Required pressure for a given mean nearest-neighbour distance of GaIn3As4 (Amm2)

I need the pressure at which GaIn3As4 (Amm2) has a mean nearest-neighbour distance of 2.56 Å, with a tolerance of 0.01 Å. To find it I ran PBE calculations in GPAW 26.7.0 at several settings. I can run the calculation at 0, 2, 4, 6 and 8 GPa and at no other setting.

A first calculation at 0 GPa yields 2.59 Å. Status: the value is too high. From physics, pressure usually brings the atoms closer together. I therefore ran 2 GPa next, which returned 2.56 Å. This value is acceptable, and I stopped the search.